Looking through crystals that contain sulfur for a given minimum direct gap

We want a crystal with a minimum direct gap of 6.0 eV, give or take 0.1 eV, from a set of 11 crystals that contain sulfur. Each candidate gets its own r2SCAN calculation in GPAW. The table below gives the mean atomic mass of each candidate, which is known beforehand.

| candidate | structure | mean atomic mass (u) |
|---|---|---|
| ZrSnSe2S2 | Cm | 72.0 |
| Ag6SbPS6 | R3 | 70.9 |
| CsPt2S3 | R-3m | 103.2 |
| Cu2ZnSnS4 | I-4 | 54.9 |
| SnPb4S5 | Immm | 110.8 |
| Cd8Se5S3 | C2/m | 86.9 |
| Na2SO4 | Fddd | 20.3 |
| ZnSn2Pb3S6 | P4mm | 93.1 |
| CdAg2HgAs2S6 | P1 | 72.6 |
| SrAgSCl | P4/nmm | 65.8 |
| SrAl2B2S7 | R32 | 32.3 |

We can use a trend seen before in crystals that contain sulfur: a higher mean atomic mass mostly comes with a smaller minimum direct gap. It points to the next candidate.

The search opens with SnPb4S5, whose minimum direct gap is 0.3 eV. The value falls short, so we pick Na2SO4, with a lower mean atomic mass of 20.3 u. Its result is 6.0 eV. That fits the target of 6.0 eV. The crystal is found after two runs.